# Finding the share of P replaced by As that gives Mg2PN3 (Cmc2_1) the wanted maximum gap near the Fermi level

The question here is at which share of P replaced by As the maximum gap near the Fermi level of Mg2PN3 (Cmc2_1) reaches 4.95 eV, within 0.02 eV. Calculations with HSE06 in the unnamed plane-wave code are used to answer it. Only the settings 0, 8.33, 12.5 and 25 % can be used for the calculations.

The first run, at 12.5 %, gives 4.92 eV. The value is too low, and a single run does not indicate the direction. A second run at 25 % therefore follows, and it gives 4.78 eV. A straight line through the last two runs reaches the target at about 9.8 %. The nearest available setting is 8.33 %, which gives 4.96 eV. This meets the tolerance, and no further runs are needed.